The aim is to find the biaxial strain in the (001) plane at which the band gap of TiBr4 (C2/c) comes to 1.508 eV, within 0.010 eV, using PBE calculations in GPAW. The crystal structures had been relaxed with r2SCAN+D3(BJ) before these calculations. Calculations can be carried out only at the following settings: -2.4, -1.2, 0, +1.2 and +2.4 %.

Starting at 0 %, the result is 1.613 eV.

Too high so far. With only one run the direction is unknown, so −2.4 % is tried next and gives 1.506 eV.

The search is complete, since this value is within the tolerance.

An interpolation between the runs places exactly 1.508 eV at about −2.36 %.